To find a crystal with a shear modulus of 26.02 GPa within 0.60 GPa among 9 crystals that contain fluorine, candidates are calculated one after another with vdW-DF-cx in SIESTA.

Earlier calculations give the volume per atom of each candidate, listed in the table below.

```
candidate  structure  volume per atom (Å³)
Na2BrF        P4/mmm                21.462
NaF        rock salt                13.081
CaSiF6         Fm-3m                15.599
Na4Br3F        Pm-3m                24.502
Na4BrF3        Pm-3m                17.773
Ba2CuO2F        R-3m                21.511
TiSnF8          Cmmm                13.056
Cs2NaYF6       Fm-3m                18.776
Rb2NaYF6       Fm-3m                17.828
```

For crystals that contain fluorine, earlier results link a larger volume per atom with a lower shear modulus in most cases, which indicates where to look next. For Cs2NaYF6, the first candidate, the result is 19.39 GPa. With the result below the target, the search moves to a smaller volume per atom and takes CaSiF6 (15.599 Å³), which gives 25.73 GPa. This is the crystal sought, and the search ends.